## Screening crystals of space group Amm2 for a target maximum zone-centre phonon frequency without LO shift

The aim is to find which of 8 crystals of space group Amm2 has a maximum zone-centre phonon frequency without LO shift of 676.23 cm⁻¹, within 20.00 cm⁻¹. The maximum zone-centre phonon frequency without LO shift is calculated with PBEsol in VASP, one candidate at a time. Earlier calculations provide the mean nearest-neighbour distances below for the candidates.

```
candidate,mean nearest-neighbour distance (Å)
B4PN3,1.63
Al4As3P,2.42
B4AsP2N,1.79
Ta2Co5Ir,2.49
TaSbO5,1.93
ZnHg3TeSe2S,2.57
Al2B2AsP3,2.12
Ca2HfSnO6,2.09
```

In crystals of space group Amm2, earlier results link a larger mean nearest-neighbour distance mostly to a lower maximum zone-centre phonon frequency without LO shift. This trend guides which candidate comes next. We start with ZnHg3TeSe2S, which gives 229.67 cm⁻¹. Since the value falls short of the target, Ca2HfSnO6 follows, with a smaller mean nearest-neighbour distance (2.09 Å) and a result of 816.70 cm⁻¹. The last two results, joined by a straight line, point to a mean nearest-neighbour distance of about 2.20 Å. The nearest candidate left is Al2B2AsP3 (2.12 Å), which gives 650.68 cm⁻¹. Search outcome: none found. The rule guiding the search, together with the values obtained so far, points to a mean nearest-neighbour distance from 2.09 Å to 2.12 Å. None of the remaining candidates lies in this interval. The nearest value, 650.68 cm⁻¹, was obtained for Al2B2AsP3.